Searching among crystals of three elements for a given mean nearest-neighbour distance

Among 14 crystals of three elements, we look for one whose mean nearest-neighbour distance comes to 2.108 Å, allowing 0.050 Å. The mean nearest-neighbour distance is obtained with PBEsol in VASP 6.6.1, candidate by candidate.

The following table gives the mean atomic mass, known already, for all candidates.

```
candidate	mean atomic mass (u)
HfTa2C3 (P2/m)	96.07
LiCo3O6 (C2/m)	27.97
LaTiPb (P6_3/mmc)	131.33
TiVSi4 (Amm2)	35.19
MnAlRu6 (P4/mmm)	86.04
Ga3As2P (I-4m2)	65.00
CoNi2Pd (P-6m2)	70.68
Ga2AsN3 (R3)	42.73
GaInN2 (Pmmn)	53.14
CsRbI2 (P-3m1)	118.04
BaCd2S3 (Cmmm)	76.39
HfW3N4 (C2/m)	98.25
TiTaGe (I4/mmm)	100.48
KBiTe2 (R-3m)	125.82
```

Previous results for crystals of three elements indicate that a higher mean atomic mass mostly comes with a larger mean nearest-neighbour distance. Candidates are chosen with this in mind. We begin with BaCd2S3, which gives 2.634 Å. With the last value too high, Ga2AsN3 is taken next, as its mean atomic mass (42.73 u) is lower. The calculation yields 1.958 Å. Fitting a straight line to the last two results gives about 50.20 u as the mean atomic mass for the target. With 53.14 u, GaInN2 is the nearest candidate left, and it comes out at 1.980 Å. Below the target as it is, this result calls for a crystal with a higher mean atomic mass. The choice falls on Ga3As2P, with 65.00 u, which gives 2.409 Å. No further candidate remains whose mean atomic mass lies between 53.14 u and 65.00 u, the range in which the results so far and the rule of the search locate a crystal with 2.108 Å. The best approach to it was made by GaInN2, at 1.980 Å, and the search is concluded.